Which of 14 films with (0001) faces has an ionisation energy of 9.6 eV, within 0.2 eV? The ionisation energy is calculated for one candidate at a time with HSEsol in VASP 6.6.1. The crystal structures had been relaxed beforehand with PBE. Earlier calculations provide the band gap for every candidate, as given in the following table.

\begin{tabular}{lrrr}
\hline
candidate & crystal structure & film & band gap (eV) \\
\hline
Cu6Ag2SO3(0001) & – & 12 Å, S at the surface & 2.14 \\
Ge(0001) & P6\_3/mmc & 6.7 Å, H-capped & 1.24 \\
Sn3N4(0001) & P6\_3/m & 3.5 Å & 2.13 \\
GeO2(0001) & P3\_121 & 9.6 Å & 5.08 \\
Cu3AgO2(0001) & – & 12 Å, O at the surface & 2.02 \\
SiO2(0001) & P3\_121 & 5.5 Å & 5.14 \\
MgZnSn2O6(0001) & – & 10 Å, Zn at the surface & 4.07 \\
MgCdSn2O6(0001) & – & 10 Å, Cd at the surface & 3.56 \\
Si3N4(0001) & P6\_3/m & 5.9 Å & 3.54 \\
TlMo3Te3(0001) & P6\_3/m & 9.2 Å & 0.48 \\
Rh2S3(0001) & R-3c & 10.6 Å & 1.04 \\
Al2O3(0001) & R-3c & 4.4 Å & 4.90 \\
CaMgSn2O6(0001) & – & 10 Å, Ca at the surface & 3.82 \\
MgSnO3(0001) & – & 10 Å, Mg at the surface & 4.49 \\
\hline
\end{tabular}

For films with (0001) faces, previous results indicate that the ionisation energy is mostly higher where the band gap is larger. The choice of candidates is guided accordingly.

1. The first candidate is CaMgSn2O6(0001), with an ionisation energy of 4.8 eV.
2. The last value being too low, SiO2(0001) follows, with a larger band gap of 5.14 eV. It returns 9.6 eV.

With this result inside the tolerance, the crystal is identified and the search stops.